An electron affinity of 3.790 eV, within 0.070 eV, is sought among 13 films with (11-20) faces. For this purpose, the candidates are calculated individually with VASP at the PBE level. The geometries were not relaxed in these calculations but had been optimized earlier with PBEsol.

Values of band gap from earlier calculations are given below for all candidates.

```
candidate         crystal structure             film  band gap (eV)
GaInSb2(11-20)                 P3m1            8.9 Å            0.9
Al2GaSb3(11-20)                P3m1           10.9 Å            0.5
AlBN2(11-20)                   P3m1            7.1 Å            2.4
SiGe(11-20)                    P3m1  5.9 Å, H-capped            1.5
Zn2SeS(11-20)                   R3m            7.8 Å            2.2
B2PN(11-20)                     R3m            7.2 Å            0.2
ZnTe(11-20)                wurtzite            8.5 Å            2.2
Li4PCl(11-20)                  R-3m            8.4 Å            1.4
MgGeN2(11-20)                  R-3m            7.4 Å            0.3
Al2BAs3(11-20)                 P3m1            9.5 Å            0.6
NaBiS2(11-20)                  R-3m            6.0 Å            0.5
AlAgTe2(11-20)                 P3m1            8.8 Å            1.2
Al2InAsP2(11-20)               P3m1            8.0 Å            1.3
```

For films with (11-20) faces, a larger band gap has been found in earlier results to go mostly with a smaller electron affinity, and the selection was guided accordingly. For SiGe(11-20), the first candidate, the electron affinity is calculated to be 3.203 eV. With the result below the target, GaInSb2(11-20) is selected next for its smaller band gap of 0.9 eV. This yields 3.806 eV. This is within the tolerance of the target, 3.790 eV, and this crystal is therefore identified as the one sought. The search ended after two runs.